Here we have 9 crystals that contain sulfur, and we want the one whose Young's modulus is 75.7 GPa, give or take 1.0 GPa. The Young's modulus of each candidate gets calculated with Stillinger-Weber in LAMMPS 22 Jul 2025, one after the other.

Here is the volume per atom for every candidate, taken from earlier calculations:

| candidate | structure | volume per atom (Å³) |
|---|---|---|
| Zn4Te3S | Cc | 26.111 |
| Hg2TeS | R3m | 29.016 |
| Cd2HgTeSeS | C2 | 28.631 |
| Zn7HgS8 | Pm | 20.466 |
| ZnCd5SeS5 | P31m | 24.438 |
| Cd6Te2SeS3 | Pmm2 | 28.118 |
| Cd8TeSe4S3 | R3m | 27.317 |
| Hg4TeSeS2 | P-4m2 | 27.786 |
| ZnCd2HgSe2S2 | Pm | 24.951 |

So for crystals that contain sulfur, earlier results say the volume per atom and the Young's modulus mostly move in opposite directions. A larger volume per atom tends to mean a lower Young's modulus, and we pick on that basis.

The first candidate is ZnCd2HgSe2S2, and it gives 81.2 GPa. That is too high, so a crystal with a larger volume per atom comes next: Zn4Te3S, with a volume per atom of 26.111 Å³. It gives 75.5 GPa. Finally, Zn4Te3S comes out at 75.5 GPa, close enough to 75.7 GPa, and we stop after two runs.